### Finding the right biaxial strain in the (100) plane for a target volume per atom in Sr3Zr3Co2Ni2 (Cm)

My question here is simple: what biaxial strain in the (100) plane brings the volume per atom of Sr3Zr3Co2Ni2 (Cm) to 22.66 Å³, give or take 0.02 Å³? To find out, I ran PBEsol calculations in VASP. The settings available to me were limited to -0.5, 0, +0.5 and +1 %.

At 0 %, the result is 22.83 Å³. So far the value was too high. It is well established that stretching a crystal usually gives it more volume, so the next setting to try was −0.5 %, and it gave 22.67 Å³. Since this is within the tolerance, there was no need for another run.